### Selection of a crystal with a specified mean nearest-neighbour distance from crystals of space group P3m1

It was to be determined which of 12 crystals of space group P3m1 has a mean nearest-neighbour distance of 2.73 Å within 0.03 Å. Candidates were calculated one after the other using CP2K 2026.2 at the optB88-vdW level.

The mean atomic mass, already known for each candidate, is listed in the following table.

| candidate | mean atomic mass (u) |
|---|---|
| GeTeSe | 93.07 |
| AgAuPd2Sn | 127.28 |
| ScGaN2 | 35.67 |
| Ga5BSb2N4 | 54.91 |
| NbSi3C4 | 28.15 |
| Zn3CdSeS3 | 60.46 |
| ScInN2 | 46.95 |
| NbRe3Se3S5 | 87.40 |
| GeSnSe2S2 | 68.90 |
| GaIn5SbAs5 | 95.02 |
| Si4Ge3Sn | 56.12 |
| Zn3CdTe4 | 102.37 |

In earlier results for crystals of space group P3m1, candidates with a higher mean atomic mass mostly showed a larger mean nearest-neighbour distance as well. The search is directed accordingly.

1. The first candidate was Ga5BSb2N4, for which a mean nearest-neighbour distance of 2.00 Å was obtained.
2. The value falls short of the target. Accordingly, Zn3CdTe4, whose mean atomic mass is higher at 102.37 u, was calculated next and yielded 2.72 Å.

The target of 2.73 Å is thus met within the tolerance, and the search is concluded after two runs.